### Determination of the biaxial strain in the (001) plane that gives InAu2Pd (P4/mmm) a prescribed Fermi velocity

Calculations with PBEsol in FLEUR MaX-R8.1 are used to find the biaxial strain in the (001) plane at which the Fermi velocity of InAu2Pd (P4/mmm) comes to 7.055 ×10⁵ m/s, allowing a deviation of 0.004 ×10⁵ m/s. Calculations can be performed only at the following settings: -3, -2, -1 and 0 %.

The search begins at 0 %, where the value obtained is 7.044 ×10⁵ m/s.

The next run uses −1 % and gives 7.055 ×10⁵ m/s. It was chosen because the first run, at a setting at one end of the range, had given a value that was too low, which left only settings on one side.

It agrees with the target of 7.055 ×10⁵ m/s within the tolerance, which concludes the search.